Adjustment of strain along [11-20] under uniaxial stress to reach the required density of Ta5MoC3N3 (P3m1)

The task is to determine the strain along [11-20] under uniaxial stress that brings the density of Ta5MoC3N3 (P3m1) to 14.06 g/cm³ within 0.02 g/cm³. All runs use PBEsol in VASP. Calculations can be carried out for -2, -1, 0, +1 and +2 % only, and at no other setting.

A first calculation at 0 % returns 14.15 g/cm³. Status: too high. Because stretching a crystal usually lowers its density, the search moves to +1 %, which yields 14.07 g/cm³. Result accepted: 14.07 g/cm³ at +1 %. This meets the target after two runs.